### Finding the biaxial strain in the (001) plane that gives Y3TaO7 (C222_1) a target volume per atom

For Y3TaO7 (C222_1), we look for the biaxial strain in the (001) plane that gives a volume per atom of 13.979 Å³ within 0.050 Å³, using MACE-MPA-0 calculations in MACE 0.3.16. We restrict the calculations to the settings -3, -1.5, 0, +1.5 and +3 %, since the setup admits no others.

We start at 0 % and obtain 13.698 Å³. The current value is too low. Since stretching a crystal usually gives it more volume, the search moves to +1.5 %, which gives 13.974 Å³. The value falls within the tolerance. We stop the search.